Here's the question. At what biaxial strain in the (110) plane does the isotopically pure lattice thermal conductivity at 300 K of BN (zinc blende) reach 1645.4 W/(m K), within 20.0 W/(m K)? We answer it with PET-MAD-S 1.6 calculations in UPET. The choices are -3, -2, -1 and 0 %. Those are the only settings we can run.

The first run is at −1 %, and it gives 1785.4 W/(m K). We're above the target. Which way to move? One run can't say. So we try −3 %, and get 2034.5 W/(m K). Put a straight line through those two points. The target sits at roughly +0.1 %. We run 0 %, the nearest setting, and get 1644.3 W/(m K). This one is within the tolerance. So we are finished. It took three runs.